We want to find the biaxial strain in the (10-10) plane at which YAl4N5 (R-3m) has a density of 4.661 g/cm³, to within 0.010 g/cm³, using PET-MAD-S 1.6+D3(BJ) in UPET 0.3.1. Only the settings -1, 0, +1 and +2 % are available for runs, so the search is limited to these.

At +2 %, the first calculation yields 4.595 g/cm³. Our current value is too low. Physics points the way here: stretching a crystal usually lowers its density. Following that, we moved to +1 % and obtained 4.663 g/cm³.

That is close enough to the target of 4.661 g/cm³, and no further runs are needed. An interpolation between the runs places the exact value of 4.661 g/cm³ at about +1.03 %.